Crystals that contain iron: screening by elastic constant C44

The aim is an elastic constant C44 of 63.18 GPa, within 2.00 GPa, among 8 crystals that contain iron. Each candidate gets its own CHGNet 0.3.0 calculation in the chgnet package. Earlier calculations already give the volume per atom of every candidate, listed below.

```
candidate               volume per atom (Å³)
La2AlFeO6 (P4/mmm)                      11.7
Ba2TaFeO6 (P4/mmm)                      13.9
Ba2Fe2Se2Cl2O (I4/mmm)                  22.9
La2FeBiO6 (R-3)                         14.8
Ba2Fe2Se2OF2 (I4/mmm)                   20.1
Ba2VFeO6 (P4/mmm)                       13.1
ScFe3O6 (R3)                            11.0
Ba2NbFeO6 (P4/mmm)                      14.0
```

Among crystals that contain iron, a larger volume per atom has mostly gone with a lower elastic constant C44 in earlier results, so the choice is made with that in mind. First candidate: La2AlFeO6, with an elastic constant C44 of 81.12 GPa. Above target, so the next pick is Ba2NbFeO6, whose volume per atom, 14.0 Å³, is larger. Result: 57.84 GPa. Since this falls short, a candidate with a smaller volume per atom is chosen: Ba2VFeO6 (13.1 Å³), which returns 66.13 GPa. A linear estimate from the last two results places the target near a volume per atom of 13.4 Å³. The closest remaining candidate is Ba2TaFeO6 (13.9 Å³), which gives 62.59 GPa. That matches the target within tolerance, and the search ends with this crystal.